### Tuning the maximum zone-centre phonon frequency without LO shift of GaTlS2 (single layer) by biaxial strain in its plane

The question is at what biaxial strain in its plane the maximum zone-centre phonon frequency without LO shift of GaTlS2 (single layer) reaches 320 cm⁻¹, to within 1 cm⁻¹. It is answered by calculations with PBEsol in VASP. The set-up allows -1, 0, +1 and +2 % only, so any answer has to come from one of these.

The first run, at 0 %, gives 312 cm⁻¹. Too low so far. A second run at +1 % is needed to see which way to move. Result: 304 cm⁻¹. By a linear estimate the target sits at about −1.0 %, so the next run is at the nearest available setting, −1 %. Result: 319 cm⁻¹. This meets the target of 320 cm⁻¹ to within the tolerance, and the search ends.